Tuning the film height of NbBiSe2S2 (single layer) by biaxial strain in its plane

The aim was to find the biaxial strain in its plane at which the film height of NbBiSe2S2 (single layer) reached 3.22 Å, within 0.01 Å. This was done with PET-MAD-S 1.6+D3(BJ) calculations in UPET 0.3.1. Runs were possible at 0, +1.5, +3 and +4.5 % and at no intermediate or further settings.

The first value obtained, at +3 %, was 3.18 Å. Too low a value had been obtained, and with only one run the direction was unclear. At 0 %, the second run gave 3.25 Å.

Drawing a straight line through the last two results placed the target near +1.3 %. The closest setting available was +1.5 %, and it gave 3.22 Å. This was within the tolerance, and the search ended there.